### Adjusting the biaxial strain in the (110) plane to give Li2La2Ti3O10 (I4/mmm) a chosen density

For Li2La2Ti3O10 (I4/mmm), the task is to find the biaxial strain in the (110) plane at which the density comes to 5.01 g/cm³, give or take 0.01 g/cm³. The runs were done with PBEsol in VASP. Since the calculations can only be done at -0.75, 0, +0.75 and +1.5 %, the question really comes down to which of these settings gets closest.

I started at 0 %, which gives 5.12 g/cm³.

The current result is too high, and stretching a crystal usually lowers its density. Putting those two together, the next setting to try was +1.5 %. It gave 5.01 g/cm³. Since this is within the tolerance, the search is finished, with two runs in total.